**Setting the density of TaNbCN (Pm) by variation of strain along [100] under uniaxial stress**

This entry records a search for the strain along [100] under uniaxial stress at which TaNbCN (Pm) has a density of 9.044 g/cm³, to within 0.008 g/cm³. All runs use PBE in CP2K. No settings other than -3, -1.5, 0, +1.5 and +3 % could be computed in this series.

The series began at 0 %, with a result of 9.083 g/cm³. The present result is too high, and because stretching a crystal usually lowers its density, the appropriate side of the range is clear. The next run, at +1.5 %, returned 9.047 g/cm³. The result agrees with the target of 9.044 g/cm³ within the tolerance, so no further runs are needed. The search took two runs.